Here the goal is a lattice parameter a of 3.663 Å for Zr2Sn2SeS7 (P3m1), to within 0.001 Å, by adjusting the pressure. I did the calculations with r2SCAN+D3(BJ) in VASP. My runs are limited to 0, 0.5, 1 and 2 GPa, with nothing in between.

First I tried 0 GPa. That gives 3.679 Å.

The result so far is too high, and pressure usually shortens the lattice parameters. That points to 1 GPa, and the run there gave 3.664 Å. This one is on target: 1 GPa gives 3.664 Å. In total I needed two runs.